A target minimum direct gap among crystals of space group Imm2 that contain oxygen

Task: among 14 crystals of space group Imm2 that contain oxygen, find one whose minimum direct gap is 2.8 eV, within 0.1 eV. Candidates are computed one after another. We use PBE in GPAW. The formation energy of every candidate is known from earlier calculations. It is shown below.

| candidate | formation energy (eV/atom) |
|---|---|
| Na2Sb2SeO3 | −1.0515 |
| SrHfAl2O6 | −2.9907 |
| LaLuAl2O6 | −3.2010 |
| SrZrAl2O6 | −2.9983 |
| ZrTiPb2O6 | −2.3747 |
| Zn3SO2 | −1.1557 |
| BaHfAl2O6 | −2.8703 |
| MgHfAl2O6 | −2.9287 |
| ZrTi2GeO8 | −2.7070 |
| CaHfAl2O6 | −3.0414 |
| LaYAl2O6 | −3.2467 |
| Mg3ZnO4 | −2.3275 |
| SiGeO4 | −2.0600 |
| BaSrHf2O6 | −3.3078 |

The choice rests on earlier results for crystals of space group Imm2 that contain oxygen. There, a higher formation energy mostly comes with a smaller minimum direct gap.

LaYAl2O6 is calculated first. Its minimum direct gap is 4.2 eV. Too high. The next candidate needs a higher formation energy. We take ZrTiPb2O6, at −2.3747 eV/atom. The result is 2.8 eV. That is the crystal we wanted. The search took two runs.